Which of these 13 crystals that contain barium reaches a volume per atom of 26.46 Å³, to within 0.80 Å³? To find out, we run PET-OMAD-S calculations in UPET 0.3.1, one crystal after another. For every candidate the mean atomic mass is known in advance, as shown here.

```
candidate   structure  mean atomic mass (u)
Ba2SnO4        I4/mmm                    65
Ba2NCl           R-3m                    81
BaSrO2         P4/mmm                    64
Ba3SrLi4P4       C2/m                    54
Ba2ZrHfO6        R-3m                    64
BaSrHf2S6       P-6m2                    77
BaSn5          P6/mmm                   122
Ba2GaPO6         Pmm2                    47
BaBC7            Amm2                    26
BaNaSi4          P2/m                    45
Ba5Br8Cl2        P4/n                    93
BaLi3GaTe4      P-43m                    82
BaGaAu4        P6/mmm                   166
```

Previous results for crystals that contain barium show volume per atom mostly increasing with mean atomic mass, so the candidates are chosen with that in mind.

First up is BaSrO2. The calculation gives a volume per atom of 19.03 Å³.

Since we fell short, the next choice is Ba5Br8Cl2, with a higher mean atomic mass of 93 u. Its result is 34.05 Å³.

A linear estimate from the last two results points to a mean atomic mass of roughly 78 u. We take BaSrHf2S6, at 77 u the nearest one left, and obtain 23.70 Å³.

The last two results, joined by a straight line, point to a mean atomic mass near 81 u. Running Ba2NCl, whose mean atomic mass of 81 u is the nearest among those left, gives 27.00 Å³.

Since the value is within the tolerance, this is the crystal the search was meant to find.